The question is which of 13 crystals that contain gallium has a maximum zone-centre phonon frequency without LO shift of 778.4 cm⁻¹, within 20.0 cm⁻¹. Candidates were calculated one after another with PBEsol using VASP 6.6.1. Values of the volume per atom, obtained in earlier calculations, are available for all candidates and are listed below.

\begin{tabular}{lrr}
\hline
candidate & structure & volume per atom (Å³) \\
\hline
Sc2GaInN4 & P2/m & 11.134 \\
Al2GaP2N & I-4m2 & 16.310 \\
YGaN2 & R3m & 14.588 \\
GaAl3As4 & Cm & 22.871 \\
GaCuSeS & Cc & 19.827 \\
Ga3P2N & P3m1 & 17.092 \\
LuGaAsP & Pmm2 & 25.491 \\
Y3GaN4 & P-43m & 16.069 \\
GaTlTe2 & R-3m & 28.027 \\
GaAlSb2 & R-3m & 23.233 \\
AlGaCu2O4 & R-3m & 10.432 \\
Y2Ga3N5 & Immm & 11.605 \\
AlGaS3 & Pmn2\_1 & 22.273 \\
\hline
\end{tabular}

Among crystals that contain gallium, a larger volume per atom has been found in earlier results to go mostly with a lower maximum zone-centre phonon frequency without LO shift, and the choice of candidates was guided accordingly.

The search was begun with Al2GaP2N, for which 507.3 cm⁻¹ was obtained. A crystal with a smaller volume per atom was needed after this low value, and AlGaCu2O4, at 10.432 Å³, was calculated, giving 775.3 cm⁻¹. The result matches the target of 778.4 cm⁻¹, and the search among the crystals was ended.